## Biaxial strain in the (100) plane as a handle on the volume per atom of SrTi2PbO6 (Pmm2)

We look for the biaxial strain in the (100) plane at which SrTi2PbO6 (Pmm2) has a volume per atom of 12.27 Å³, within 0.02 Å³, using PBEsol in VASP. We can run the calculations at 0, +0.8, +1.6 and +2.4 %, and at no other settings.

The first run, at 0 %, gives 12.12 Å³. Because stretching a crystal usually gives it more volume, a value that is too low calls for +1.6 % next. This run gives 12.39 Å³. From the last two runs, a linear estimate places the target at about +0.89 %. At +0.8 %, the nearest available setting, we obtain 12.26 Å³. The result lies within the tolerance, and the search is done after three runs.